# The biaxial strain in its plane that brings BiIO (single layer) to a chosen film height

Which biaxial strain in its plane puts the film height of BiIO (single layer) at 6.11 Å, allowing 0.01 Å either way? Runs with rSCAN in GPAW 26.7.0 provide the answer. The calculations could be run only at 0, +0.75, +1.5 and +2.25 %.

The search begins at 0 %, which gives 6.18 Å. The first result, from an end of the range, was too high. All remaining settings lie on one side of it. The next choice is +1.5 %. That run returns 6.08 Å. By a linear estimate, the target lies near +1.05 %. The next run uses the closest setting, +0.75 %. It returns 6.13 Å. Here the search comes up empty. The target of 6.11 Å falls between the results of the neighbouring settings +0.75 % and +1.5 %. Neither one is close enough. +0.75 % comes nearest, with 6.13 Å. Interpolating in a straight line suggests the target would be reached at about +1.05 %.